Among 13 crystals of space group Pm-3m, one with a transverse speed of sound of 2.89 km/s, within 0.10 km/s, is sought. The transverse speed of sound is calculated for one candidate at a time at the MACE-MPA-0 level with MACE.

For each candidate, the volume per atom obtained in earlier calculations is summarised in the table below.

| candidate | volume per atom (Å³) |
|---|---|
| Eu3CoO4 | 14.948 |
| TaO | 12.790 |
| Y3GaO | 20.936 |
| La3YN | 28.586 |
| Ba3EuO4 | 20.771 |
| Sr3ZnO | 27.894 |
| Ba4Se3S | 36.292 |
| Sc3AlN | 17.131 |
| Ti3NbC4 | 10.496 |
| V3InN4 | 10.238 |
| Sc3InN | 17.930 |
| LuSc3S4 | 18.223 |
| Sc3GaN | 16.814 |

The choice of candidates is guided by earlier results for crystals of space group Pm-3m, in which those with a larger volume per atom mostly show a lower transverse speed of sound.

1. A value of 5.99 km/s is obtained for Ti3NbC4, the first candidate.
2. Since this result is too high, a crystal with a larger volume per atom is selected next: Sr3ZnO, with 27.894 Å³, which gives 2.37 km/s.
3. The result lies below the target, and the next candidate is therefore Y3GaO, whose volume per atom is smaller at 20.936 Å³. A value of 2.82 km/s is obtained.

The search ends with Y3GaO, whose value of 2.82 km/s lies within the tolerance. Three runs were performed in total.